Search over biaxial strain in the (001) plane for the wanted mean nearest-neighbour distance of BaGa4Cu3 (P4/mmm)

This part of the work searches over biaxial strain in the (001) plane for BaGa4Cu3 (P4/mmm) until its mean nearest-neighbour distance matches 2.669 Å to within 0.001 Å, using PET-OMat-S calculations in UPET. For now, the set of settings we can run is limited to 0, +0.5, +1 and +1.5 %.

At 0 %, the starting point, the result is 2.665 Å. Our current value is too low, and stretching a crystal usually moves its atoms apart. That tells us which side to search, so the next setting was +0.5 %, giving 2.669 Å. That is within the tolerance, so the search ends here after two runs.